### Selecting from crystals that contain arsenic by effective electron mass

Which of 9 crystals that contain arsenic has an effective electron mass of 0.10 mₑ, within 0.02 mₑ? The effective electron mass is calculated with LDA in GPAW, one candidate at a time. Before these calculations, all structures had been relaxed with PBEsol.

Earlier calculations give the band gap of each candidate:

```
candidate   structure  band gap (eV)
Ga5As3P2         Imm2           0.84
Ca3AsPO8          R3m           4.37
Na2SnAs2S6        P-3           0.79
Ga2AsP           Cmm2           1.00
Al2InAs2P       I-4m2           1.10
Ga3AlAs4         P3m1           0.55
B3SbAsP            Cm           0.64
Ga3As2P          Pmm2           0.73
Ta2SbAsO8          P1           2.33
```

The choice is guided by earlier results for crystals that contain arsenic: where the band gap is larger, the effective electron mass is mostly larger as well. Calculated first, Ca3AsPO8 gives 0.51 mₑ. The value is too high, so Al2InAs2P is tried next for its smaller band gap of 1.10 eV. It gives 0.09 mₑ. This crystal is the one looked for, found after two runs.